Selecting among crystals of space group I-4m2 by volume per atom

Which of 11 crystals of space group I-4m2 has a volume per atom of 10.901 Å³, within 0.700 Å³? The volume per atom is calculated with PBEsol in VASP, one candidate at a time. The candidates and their known mean atomic masses are:

```
candidate,mean atomic mass (u)
Ge3Sn5C2,83.55
LaTaZn2N4,63.33
In2CuPS2,64.71
SnBiO4,65.28
Ca3LaIn4,89.80
Sc2AlInN4,35.97
CaAuPdSi2,79.93
NbSi4C5,26.53
BaNiAgP2,73.17
NaLiBi2Te4,119.79
Si2BiSbO8,42.91
```

The choice among crystals of space group I-4m2 is guided by earlier results. Within crystals of space group I-4m2, a higher mean atomic mass mostly comes with a larger volume per atom.

1. The first candidate is SnBiO4, with a volume per atom of 15.544 Å³.
2. Since the value is above the target, Sc2AlInN4 is chosen for its lower mean atomic mass of 35.97 u. Its result is 10.963 Å³.

This crystal satisfies the target, and no further candidates are needed.